Runs with r2SCAN in GPAW are used to find the biaxial strain in the (001) plane at which the mean nearest-neighbour distance of BaAl4 (I4/mmm) equals 2.898 Å within 0.002 Å. Calculations are available only at the following settings: 0, +1.5, +3 and +4.5 %.

The first run, at +1.5 %, gives 2.887 Å. The value so far is too low. Since stretching a crystal usually moves its atoms apart, the next run moves to +3 %, which gives 2.899 Å.

Here the result meets the tolerance, and the search ends. Exactly 2.898 Å would follow at about +2.88 %, interpolated between the runs.